Target: a bulk modulus of 161 GPa, within 8 GPa, among 12 crystals of three elements. Each candidate is calculated in turn with PET-OMat-S in UPET 0.3.1.

Earlier calculations give the following values of volume per atom for the candidates.

| candidate | volume per atom (Å³) |
|---|---|
| TaNbAs2 (Imm2) | 17.75 |
| CrWO6 (P4/mmm) | 13.79 |
| La3AlC (Pm-3m) | 28.10 |
| MnCoB4 (Pmm2) | 7.73 |
| Mn2CdNi (P4/mmm) | 14.86 |
| TiTa2C2 (R-3m) | 12.51 |
| Ti3Co4Pt (R-3m) | 12.93 |
| CoRuSi2 (P2_1) | 12.13 |
| Cd4Te3S (P-43m) | 33.61 |
| In3CuSn (Cm) | 23.94 |
| VAlSb (P3_112) | 16.98 |
| MnMoP2 (P-3m1) | 13.56 |

Previous results for crystals of three elements indicate that a larger volume per atom mostly comes with a lower bulk modulus. Candidates were chosen with this in mind.

1. For La3AlC, taken first, the bulk modulus is 53 GPa.
2. Too low. Next comes TaNbAs2, whose volume per atom is smaller (17.75 Å³). Result: 168 GPa.

This crystal meets the target. The search was completed in two runs.